Screening crystals that contain calcium by bulk modulus

Among 13 crystals that contain calcium, one with a bulk modulus of 40.3 GPa within 3.0 GPa is the goal. We compute the bulk modulus candidate by candidate with PBE in the unnamed code. Earlier calculations give the volume per atom of each candidate, as the table below lists.

```
candidate	structure	volume per atom (Å³)
Ca4BiAsO	I4mm	25.29
SrCaNCl	R3m	21.34
CaCdAg4I2N2	I4/mmm	20.53
K2CaIN	P4/mmm	31.48
Ca4BiPO	I4mm	24.77
CaCu5	P6/mmm	15.33
Ca2PbO4	Pbam	14.26
CaPd5	P6/mmm	18.41
Ca3Al2GaSb	Imm2	27.01
CaTiSeO2	P3m1	15.14
BaCa3Zn2N4	Amm2	18.22
Ca4NbPS8	C2/m	22.76
Ca3SnO	Pm-3m	22.73
```

Among crystals that contain calcium, a larger volume per atom mostly goes with a lower bulk modulus, as earlier results show. The search uses this to pick candidates. The search starts with CaCdAg4I2N2, whose bulk modulus comes out at 62.4 GPa. That is too high, so the next candidate has a larger volume per atom: Ca4BiPO, at 24.77 Å³. It gives 48.4 GPa. A linear estimate calls for a volume per atom of about 27.22 Å³. The nearest candidate still untried is Ca3Al2GaSb, at 27.01 Å³, and its result is 41.0 GPa. This matches the target of 40.3 GPa, and the search stops after three runs.